# Adjustment of biaxial strain in the (001) plane to meet a density specification for GaInP2 (P-4m2)

Question: at which biaxial strain in the (001) plane does the density of GaInP2 (P-4m2) reach 4.266 g/cm³, within 0.008 g/cm³? Calculations with MACE-MPA-0 in MACE are used to answer it. Only the following settings can be checked: -2, -1, 0, +1 and +2 %.

Run 1 was made at -1 % and gave 4.344 g/cm³. Current result: too high. It is known that stretching a crystal usually lowers its density. That points to +1 %, which gives 4.264 g/cm³. Since this is within tolerance, the search ends after two runs. An exact value of 4.266 g/cm³ would correspond to roughly +0.95 %, interpolated between runs.